# Search among crystals of space group P3m1 that contain sulfur for a specified band gap

The question is which of 12 crystals of space group P3m1 that contain sulfur has a band gap of 0.398 eV, within 0.040 eV. Candidates were calculated one after another with r2SCAN using VASP 6.6.1. Before the present calculations, all structures had been relaxed using rVV10.

For all candidates, the mean atomic mass is known in advance, as listed below.

```json
[
  {"candidate": "HfSnSe2S2", "mean atomic mass (u)": 87},
  {"candidate": "ReWSeS3", "mean atomic mass (u)": 91},
  {"candidate": "ReMo3Te4S4", "mean atomic mass (u)": 93},
  {"candidate": "WMoTe3S", "mean atomic mass (u)": 116},
  {"candidate": "WMo3Se6S2", "mean atomic mass (u)": 84},
  {"candidate": "GeSnSe2S2", "mean atomic mass (u)": 69},
  {"candidate": "WMo3Te4S4", "mean atomic mass (u)": 93},
  {"candidate": "WMoSeS3", "mean atomic mass (u)": 76},
  {"candidate": "PtSO", "mean atomic mass (u)": 81},
  {"candidate": "ScGeSnSbSe2S3", "mean atomic mass (u)": 68},
  {"candidate": "ScGe2SbS5", "mean atomic mass (u)": 52},
  {"candidate": "WSnSe2S2", "mean atomic mass (u)": 87}
]
```

For crystals of space group P3m1 that contain sulfur, earlier results indicate that the band gap is mostly smaller where the mean atomic mass is higher. This was taken into account when the candidates were chosen.

The calculation for ReMo3Te4S4, taken first, gave 0.000 eV. Too low a result led to the choice of a crystal with a lower mean atomic mass, namely WMoSeS3 (76 u), which yielded 0.412 eV. The result matches the target of 0.398 eV, and the search among the crystals was ended.